Adjustment of strain along [11-20] under uniaxial stress to reach the required volume per atom of AlCuS2 (P6_3/mmc)

Target: a volume per atom of 18.635 Å³ for AlCuS2 (P6_3/mmc), tolerance 0.020 Å³. Variable: strain along [11-20] under uniaxial stress. Calculations: r2SCAN in the unnamed code. Only the settings -1.2, 0, +1.2 and +2.4 % can be run.

A first calculation at -1.2 % returns 18.363 Å³.

The current value is too low. Since stretching a crystal usually gives it more volume, the next run uses +1.2 %. It gives 18.642 Å³.

This is within tolerance of the target, and the search ends.